Calculations with PBEsol, run in VASP, are made one candidate at a time to find which of 15 crystals of space group I4/mmm that contain tin reaches a maximum zone-centre phonon frequency without LO shift of 251.88 cm⁻¹, within 6.00 cm⁻¹. Already available for all candidates is the mean atomic mass, shown in the table.

| candidate | mean atomic mass (u) |
|---|---|
| Sn3Te2Se | 115.1 |
| V2Sn | 73.5 |
| Sn3TeSe2 | 106.9 |
| Au2Sn | 170.9 |
| CuAuSn | 126.4 |
| Sn4PbTe4Se | 127.1 |
| MoSn2 | 111.1 |
| CuAgSn | 96.7 |
| Sn | 118.7 |
| NaSn2 | 86.8 |
| Al3Sn | 49.9 |
| Au3Sn | 177.4 |
| Sn3SeS2 | 83.2 |
| In3Sn | 115.8 |
| SnPb2S3 | 104.9 |

The choice here is guided by earlier results for crystals of space group I4/mmm that contain tin: a higher mean atomic mass mostly comes with a lower maximum zone-centre phonon frequency without LO shift.

1. The search begins with MoSn2. Its maximum zone-centre phonon frequency without LO shift is 217.41 cm⁻¹.
2. Too low. A lower mean atomic mass should help, so NaSn2 (86.8 u) comes next and yields 177.79 cm⁻¹.
3. The result for NaSn2 moved away from the target, against the rule of thumb, so the mean atomic mass does not account for everything. The search goes on. Since the value is too low, we turn to Al3Sn, with a lower mean atomic mass of 49.9 u. The result is 252.74 cm⁻¹.

That matches the target of 251.88 cm⁻¹, so this is the crystal that was sought.